The minimum direct gap of BaAlSiH (P3m1) is to be brought to 1.13 eV, with a tolerance of 0.01 eV, by varying the biaxial strain in the (10-10) plane. All values are obtained from PBE calculations in Quantum ESPRESSO. It is assumed that runs are possible at 0, +1, +2 and +3 % and at no other settings.

A first run is made at 0 %, and a value of 1.18 eV is obtained. A result that is too high was obtained at the extreme setting used first. Hence only the settings on the remaining side need be considered. With +2 %, the value 1.07 eV is found.

Drawing a straight line through the two most recent results places the target at about +0.9 %. The calculation is carried out at +1 %, the setting closest to this, giving 1.13 eV. This is within the tolerance, and the search is ended.

The table below lists the runs described above, in the order in which they were performed.

```
strain (%),minimum direct gap (eV)
0,1.18
2,1.07
1,1.13
```